The question here is which of 12 crystals of space group Cmm2 has a formation energy of -2.01 eV/atom, within 0.09 eV/atom. The formation energy is calculated for one candidate at a time with PBEsol in Quantum ESPRESSO. Earlier calculations give the mean nearest-neighbour distance of each candidate, as listed below.

```
candidate,mean nearest-neighbour distance (Å)
Sc3In5N8,2.1175
Ti2TaVSe8,2.4596
W2SiGeO8,1.8500
ZrCo5PtGe6,2.4289
IrRuW2O8,1.9476
AlGa3As2N2,2.1002
Si2GeSnO8,1.8173
TaW2Mo,2.7150
TaNbW2,2.7296
MnCrN2F2,1.8575
Hf2TiSiO8,1.8919
RhWMo2O8,1.9439
```

For crystals of space group Cmm2, earlier results indicate that a larger mean nearest-neighbour distance usually comes with a higher formation energy. The search uses this as a guide. For IrRuW2O8, the first candidate, the formation energy comes out as -1.53 eV/atom. The result is too high, so the next candidate should have a smaller mean nearest-neighbour distance: Si2GeSnO8, at 1.8173 Å, which gives -2.20 eV/atom. Drawing a straight line through the last two results places the target near a mean nearest-neighbour distance of 1.8543 Å. The closest remaining candidate is MnCrN2F2, with 1.8575 Å, which yields -0.98 eV/atom. With the value too high, W2SiGeO8 follows, having a smaller mean nearest-neighbour distance of 1.8500 Å. It gives -1.97 eV/atom. With this result inside the tolerance, the search among crystals ends after four runs.